Among 8 films with (110) faces that contain phosphorus, a crystal is sought whose ionisation energy is 6.0 eV, within 0.1 eV. Each candidate is calculated in turn with r2SCAN, using VASP. The crystal structures had been relaxed beforehand with a different method, PBE. From earlier calculations, the candidates have the following values of band gap.

```
candidate,crystal structure,film,band gap (eV)
In2SbP(110),–,"9 Å, P at the surface",0.66
Ga2SbP(110),–,"9 Å, P at the surface",0.52
B2SbP(110),–,"8 Å, P at the surface",0.31
LiPN2(110),I-42d,9.7 Å,3.35
Ge6P2N4O3(110),–,"9 Å, P at the surface",0.72
AlP(110),zinc blende,11.7 Å,1.62
InP(110),zinc blende,4.2 Å,2.10
GaP(110),zinc blende,7.8 Å,1.55
```

Previous calculations on films with (110) faces that contain phosphorus show a tendency for the ionisation energy to be higher when the band gap is larger, and this informs the selection.

1. For the first candidate, Ge6P2N4O3(110), the ionisation energy is found to be 5.7 eV.
2. Since the result is too low, GaP(110) is chosen next for its larger band gap of 1.55 eV. The result is 5.6 eV.
3. Contrary to expectation, the result for GaP(110) moved away from the target. This shows that the band gap alone is not decisive. The search proceeds. As the value is below the target, AlP(110) is tried next, having a larger band gap (1.62 eV). It yields 6.0 eV.

This crystal is the one sought, and the search ends here.